Which biaxial strain in the (001) plane gives MnFeNi6 (P4/mmm) a volume per atom of 11.29 Å³, allowing 0.01 Å³? The answer comes from calculations with MACE-MPA-0, run in MACE 0.3.16. Runs can only be done at -0.8, 0, +0.8 and +1.6 %. Nothing in between is available.

A first run at −0.8 % gives a value of 11.21 Å³.

So far the result is too low. It is known that stretching a crystal usually gives it more volume. This points to 0 % as the next setting, and it gives 11.29 Å³. This lies within the tolerance, and the search ends.